**Searching over the biaxial strain in the (0001) plane for a wanted minimum direct gap of GaAlN2 (R3m)**

Here we search for the biaxial strain in the (0001) plane that gives GaAlN2 (R3m) a minimum direct gap of 3.81 eV, to within 0.02 eV. The calculations are done with HSE06@PBE, using GPAW 26.7.0. These calculations did not relax the structures themselves. The structures had already been relaxed with PBE. To answer this, we work with a short list of settings: 0, +1, +2 and +3 %. No other settings can be used for the runs.

The search starts at +3 %, where the result is 3.35 eV.
With +2 %, the next run gives 3.56 eV. We chose this setting because the first run, made at one end of the range, gave a value that was too low, which leaves only the settings on one side.
A straight line through the last two runs reaches the target at about +0.8 %. The nearest setting available is +1 %, and it gives 3.70 eV.
A linear estimate from the last two runs puts the target at about +0.2 %. The nearest setting we can use is 0 %, which gives 3.80 eV.
That result lies within the tolerance, and we can stop here. The search took four runs.